**Selection of a crystal with a target density from crystals that contain lithium**

Among 13 crystals that contain lithium, a crystal is sought whose density equals 8.447 g/cm³ to within 0.200 g/cm³. Candidates are calculated one after the other with PBE in VASP.

The following table gives the mean atomic mass of every candidate, which is known in advance.

```
candidate            mean atomic mass (u)
LiMgPd2 (Heusler)                   61.02
NaLiBrCl (R3m)                      36.32
LiAu2Sb2 (I4/mmm)                  128.88
NaLi3C4 (Pmm2)                      11.48
Li2TaVO6 (R-3)                      34.18
LiInTe2 (I4/mcm)                    94.24
LiYTeSe (P3m1)                      75.60
LiZr2SbO6 (P4/mmm)                  40.71
RbLiS (P6_3/mmc)                    41.49
LiMg2Sc3In2 (P-4m2)                 52.51
LiMg (WC type)                      15.62
Li3Mn (P4/mmm)                      18.94
LiInO2 (Cmmm)                       38.44
```

The choice is guided by earlier results for crystals that contain lithium, in which those with a higher mean atomic mass mostly also have a higher density.

The search begins with LiInTe2, which gives 5.232 g/cm³. With the value too low, LiAu2Sb2 is chosen next for its higher mean atomic mass of 128.88 u. Its result is 8.331 g/cm³. This crystal is therefore the one sought, and the search ends.